Tuning the volume per atom of MgHgS2 (P-4m2) by strain along [001] under uniaxial stress

The question was at which strain along [001] under uniaxial stress the volume per atom of MgHgS2 (P-4m2) reaches 23.84 Å³, within 0.01 Å³. We answered it with PBEsol calculations in ABINIT. Calculations could be set up at -3, -2, -1 and 0 % and at no other settings.

We started at 0 %, which gave 23.93 Å³. Because stretching a crystal usually gives it more volume and the last result was too high, the next setting followed directly: −1 %. Its run gave 23.89 Å³. A linear estimate from the last two runs gave about −2.3 %. At −2 %, the nearest available setting, the result was 23.83 Å³. The value was within the tolerance, so we stopped after three runs.